For LiF (rock salt), the pressure is varied until the Young's modulus reaches 191 GPa within 5 GPa. All runs use PBE in Quantum ESPRESSO 7.5. Runs are available only at the following settings: 0, 5, 10, 15 and 20 GPa.

The search starts at 0 GPa, where the result is 114 GPa.
With the first run at an end of the range and its value too low, only one direction is left to explore. The workflow continues with 5 GPa: 142 GPa.
Drawing a straight line through the last two results puts the target near 13.8 GPa. The next run uses 15 GPa and gives 190 GPa.
At 15 GPa the value is 190 GPa, which meets the target. The search ends after three runs.

All runs from the steps above are collected in the following table in chronological order.

```json
[
  {"pressure (GPa)": 0, "Young's modulus (GPa)": 114},
  {"pressure (GPa)": 5, "Young's modulus (GPa)": 142},
  {"pressure (GPa)": 15, "Young's modulus (GPa)": 190}
]
```